I want to know at what pressure the density of Be (hcp) comes to 2.18 g/cm³, within 0.01 g/cm³, and I determine this from r2SCAN calculations run in the unnamed plane-wave code. I can run the calculation at 0, 0.3, 3, 7.5, 10 and 22.5 GPa and at no other setting.

Starting point: 0 GPa, with a result of 1.89 g/cm³.

It is known that pressure raises the density. The value I have is too low, so I stepped to 7.5 GPa on the appropriate side and obtained 2.00 g/cm³.

The straight line through the last two results meets the target at about 19.77 GPa. At 22.5 GPa, the closest setting, the result is 2.18 g/cm³.

This is close enough to the target of 2.18 g/cm³, and the search ends after three runs.

Below is a summary of each run mentioned so far, kept in the order they were made.

| pressure (GPa) | density (g/cm³) |
|---|---|
| 0 | 1.89 |
| 7.5 | 2.00 |
| 22.5 | 2.18 |